Among 12 crystals of space group P6mm, the aim was a density of 6.588 g/cm³ to within 0.200 g/cm³. Each candidate was calculated in turn with PBE in VASP.

The mean atomic mass was already known for each candidate and is listed below.

```
candidate,mean atomic mass (u)
Si2Bi2Se,111
B6N,11
ZnBe4Te,38
Mo3Si,79
Ta2Al3,89
HfGa2As2,94
Na2Al2O,23
ScSb2P3,64
B2SbP3,39
YGe2S3,55
MgZn2O3,34
GaInN,66
```

In earlier results for crystals of space group P6mm, the density was mostly higher when the mean atomic mass was higher. The candidates were chosen with this in mind.

The search began with GaInN, at 4.403 g/cm³. The value fell short of the target, so we moved to a higher mean atomic mass and took Si2Bi2Se (111 u), which gave 6.570 g/cm³. It met the target of 6.588 g/cm³, so no further crystals were examined.